**Target mean nearest-neighbour distance in crystals that contain tellurium**

The search looks among 8 crystals that contain tellurium for one with a mean nearest-neighbour distance of 2.6050 Å ± 0.0200 Å. Candidates are calculated one by one with r2SCAN in VASP. Already available is the mean atomic mass of every candidate, as shown below.

| candidate | structure | mean atomic mass (u) |
|---|---|---|
| V3Ag2TeS6 | P-62m | 57.38 |
| AlInHgTe2S2 | C2 | 94.53 |
| ZrRuTe | half-Heusler | 106.63 |
| CeTeO | half-Heusler | 94.57 |
| Ag3Bi2SbTe6 | P-3m1 | 135.74 |
| NaAuTe4 | P2/c | 121.73 |
| Cd4Te2SeS | P3m1 | 101.98 |
| KNa3Te2O6 | P-3 | 38.27 |

For crystals that contain tellurium, earlier results indicate that the mean nearest-neighbour distance is mostly larger where the mean atomic mass is higher. The choice of candidates follows this trend.

First, CeTeO is calculated. Its mean nearest-neighbour distance is 2.9027 Å.

That is too high, so a crystal with a lower mean atomic mass comes next: V3Ag2TeS6, with a mean atomic mass of 57.38 u. It gives 2.3994 Å.

That is too low, so a crystal with a higher mean atomic mass comes next: AlInHgTe2S2, with a mean atomic mass of 94.53 u. It gives 2.4569 Å.

Based on the results so far and the search rule, the wanted crystal should have a mean atomic mass between 94.53 u and 94.57 u. None of the untried candidates lies in this range. The closest result was that of AlInHgTe2S2, at 2.4569 Å.